Search for the biaxial strain in the (001) plane that gives Fe5Co3 (Cmmm) the wanted strain normal to the plane

Using VASP 6.6.1 with PBE, a series of runs for Fe5Co3 (Cmmm) was made to locate the biaxial strain in the (001) plane that gives a strain normal to the plane of −0.53 % to within 0.10 %. At -1.5, -0.75, +0.75 and +1.5 %, and at no other setting, runs could be performed.

Starting at −0.75 %, the calculation yields 0.52 %. Because a crystal that is stretched in a plane usually gets thinner across it, a result that is too high points to +0.75 % as the next setting. That run gives −0.52 %. With −0.52 % at +0.75 %, the target is met after two runs.